Choice of the biaxial strain in the (100) plane for a prescribed mean nearest-neighbour distance of AuPdSn8 (C222)

The target is a mean nearest-neighbour distance of 2.8100 Å ± 0.0020 Å for AuPdSn8 (C222). The biaxial strain in the (100) plane is varied and each setting is evaluated with r2SCAN in VASP 6.6.1. Calculations are available only at the following settings: -3, -1.5, 0, +1.5 and +3 %.

The first setting, 0 %, yields 2.8191 Å.

The result so far is too high. Given that stretching a crystal usually moves its atoms apart, -1.5 % is chosen next and yields 2.8113 Å.

This agrees with the target within the tolerance. The search ends after two runs.